The task is to pick from 9 crystals of space group R-3 the one whose density of states near the Fermi level is 0.434 states/eV per atom, to within 0.030 states/eV per atom. Each candidate in turn is calculated with PBE, using Quantum ESPRESSO 7.5. PBEsol was used for the relaxation that preceded these calculations.

As a guide, here is the known mean atomic mass of every candidate.

| candidate | mean atomic mass (u) |
|---|---|
| AlRuBi2O6 | 64 |
| LiPtF6 | 40 |
| LiIrF6 | 39 |
| Li2NbBiSe6 | 79 |
| Ge | 73 |
| Li2TaNbSe6 | 76 |
| La2TiFeO6 | 48 |
| La2MgBiO6 | 61 |
| Ba2LaIrO6 | 70 |

For crystals of space group R-3, earlier results show that a higher mean atomic mass mostly goes with a lower density of states near the Fermi level. This guides the choice. First comes LiPtF6, with a result of 0.966 states/eV per atom. This lies above the target. We move to a higher mean atomic mass and pick Ba2LaIrO6 (70 u). It gives 0.353 states/eV per atom. A straight line through the last two results puts the target at a mean atomic mass of about 66 u. The closest remaining candidate is AlRuBi2O6, at 64 u. It gives 0.434 states/eV per atom. This crystal fits. No further candidate is needed.